Using PBE in VASP, we will search for the share of Si replaced by Sn at which the lattice parameter a of Si3Ge5 (P-43m) comes to 5.640 Å, allowing a deviation of 0.020 Å. Keep in mind that runs can only be done at the following settings: 0, 33.3, 66.7 and 100 %.

To begin, a run at 33.3 % yields 5.788 Å.

That is too high. With only one run, we do not yet know which way to go, so a second run is made at 0 %. It gives 5.634 Å.

Here the result matches the target of 5.640 Å within the tolerance, and the search ends.

By interpolating between the runs, we estimate that exactly 5.640 Å is reached at about 1.3 %.